The pressure required for a given mean nearest-neighbour distance of Ga2In2SbAs2P (C2)

For Ga2In2SbAs2P (C2), the pressure is sought at which the mean nearest-neighbour distance equals 2.469 Å, within 0.004 Å. Calculations with PBE+D3, carried out in CP2K 2026.2, provide the answer. The available settings are restricted to 0, 2, 4 and 6 GPa, and no intermediate values can be computed.

At 0 GPa, the starting point, the result is 2.500 Å.

The next run uses 2 GPa and gives 2.471 Å. This setting was chosen because the value so far was too high, and pressure usually brings the atoms closer together.

This value lies within the tolerance, so no further runs are needed.